**Finding the biaxial strain in the (100) plane at which SnPb2Te2Se (Cm) reaches a given density**

We want to find the biaxial strain in the (100) plane that brings the density of SnPb2Te2Se (Cm) to 7.463 g/cm³, with a tolerance of 0.010 g/cm³, using r2SCAN calculations in VASP 6.6.1. Only the settings -2.25, -1.5, -0.75 and 0 % are open to calculation, so the search proceeds over this list alone.

Starting at 0 %, we find 7.356 g/cm³.

So far the value is too low. Since stretching a crystal usually lowers its density, the next setting should lie on the side that corrects this, and we therefore try −1.5 %, which gives 7.468 g/cm³. Since this is close enough to the target of 7.463 g/cm³, no further runs are needed.